The goal is the strain along [001] under uniaxial stress at which Zn4SeS3 (Pm) has a minimum direct gap of 1.785 eV, to within 0.005 eV. Runs use PBEsol in VASP. Runs are only possible at the settings -0.75, 0, +0.75 and +1.5 %.

A first run at 0 % yields 1.757 eV. That is too low, and one run does not show which way to go, so a second run is made at +1.5 %. It gives 1.693 eV.

A straight line through the two latest runs hits the target near -0.66 %, so the next run is at -0.75 %. It gives 1.787 eV. This matches the target of 1.785 eV within tolerance. The search stops after three runs.

The runs discussed on this page are summarised in the table below, in the order they were made.

```
strain (%)	minimum direct gap (eV)
0	1.757
1.5	1.693
-0.75	1.787
```